We look for the biaxial strain in the (001) plane at which Cs2BrCl (P4/mmm) has a minimum direct gap of 4.445 eV, within 0.010 eV, and run PBEsol calculations in VASP 6.6.1 to find it. Runs exist only at the following settings: 0, +1.2, +2.4 and +3.6 %.

The search begins at 0 %, which gives 4.640 eV. A value that is too high at the outermost setting leaves only one direction open. The search therefore tries +2.4 % next and obtains 4.539 eV. A straight line through the last two runs reaches the target at about +4.6 %. The nearest available setting is +3.6 %, which gives 4.439 eV. With this result inside the tolerance, the search is complete.